## InP (zinc blende): matching a target band gap through the thickness of a film with (110) faces

The task was to find the thickness of a film with (110) faces that brought the band gap of InP (zinc blende) to 0.96 eV, within 0.02 eV. Each run was a PBEsol calculation done in the unnamed code. We restricted ourselves to 4.2, 10.4, 16.6 and 22.8 Å, because no calculations could be carried out at any other setting.

We began with a run at 10.4 Å, which gave 1.00 eV. That was too high. To learn which way the value changed, we ran a second calculation at 16.6 Å, which gave 0.96 eV. This was within the tolerance, so the search stopped here.